# Target minimum direct gap search across crystals of space group P-43m

Goal: find which of 12 crystals of space group P-43m has a minimum direct gap of 1.74 eV, within 0.20 eV. We calculate the minimum direct gap one candidate at a time with r2SCAN in VASP. Earlier calculations give the formation energy for each candidate, listed in the table below.

| candidate | formation energy (eV/atom) |
|---|---|
| ScIn3N4 | -0.55 |
| Y2Mg3Bi4 | -0.49 |
| Ti3SiC4 | -0.24 |
| In4As3P | -0.38 |
| Na3LiBr4 | -1.81 |
| Na3LiCl4 | -2.00 |
| Zn4TeSe3 | -0.76 |
| Be4TeSe3 | -0.79 |
| Mg3ZnSe4 | -1.30 |
| Zn3PbTe4 | -0.40 |
| NbAg3S4 | -0.58 |
| B4Sb3P | 0.21 |

Within crystals of space group P-43m, earlier results show that a higher formation energy mostly means a smaller minimum direct gap. The search relies on this rule for these crystals only.

First candidate: In4As3P. Its minimum direct gap comes out at 0.30 eV.

That is too low, so we move to a crystal with a lower formation energy: Be4TeSe3, at -0.79 eV/atom. It gives 2.49 eV.

We fit a straight line to the last two results and find a formation energy of about -0.65 eV/atom. Among the rest, NbAg3S4 (-0.58 eV/atom) is nearest. It gives 2.16 eV.

That is too high, so we move to a crystal with a higher formation energy: Zn3PbTe4, at -0.40 eV/atom. It gives 1.42 eV.

A straight line through the last two results puts the target at a formation energy of about -0.48 eV/atom. Of the candidates left, Y2Mg3Bi4 comes nearest (-0.49 eV/atom) and gives 1.68 eV.

The result meets the target of 1.74 eV, so this crystal is the answer.